**Selecting a crystal with a set density of states near the Fermi level from crystals that contain cobalt**

Task: find which of 10 crystals that contain cobalt has a density of states near the Fermi level of 0.542 states/eV per atom, within 0.020 states/eV per atom. The density of states near the Fermi level is calculated for one candidate at a time with BLYP in SIESTA. The structures were relaxed beforehand with PBE. Candidates and their known mean atomic mass:

| candidate | mean atomic mass (u) |
|---|---|
| Co2PdRuGe2 (P-6m2) | 78 |
| MnCoNi2 (Pmmm) | 58 |
| CoWGe (P-62m) | 105 |
| Fe2CoPd (R3m) | 69 |
| Fe2CoNi (P4/mmm) | 57 |
| CoNi2Mo (F-43m) | 68 |
| CrCo2Si (Heusler) | 49 |
| In2CoNi (P4/mmm) | 87 |
| NbAlCo2 (P4/mmm) | 59 |
| Fe4Co (R-3m) | 56 |

Within crystals that contain cobalt, candidates with a higher mean atomic mass have mostly shown a higher density of states near the Fermi level in earlier results, which directs the selection.

First, Fe2CoNi is calculated. Its density of states near the Fermi level is 0.980 states/eV per atom. This is too high, so the next candidate has a lower mean atomic mass: CrCo2Si, with 49 u. It gives 0.547 states/eV per atom. This crystal is the one sought, and the search ends.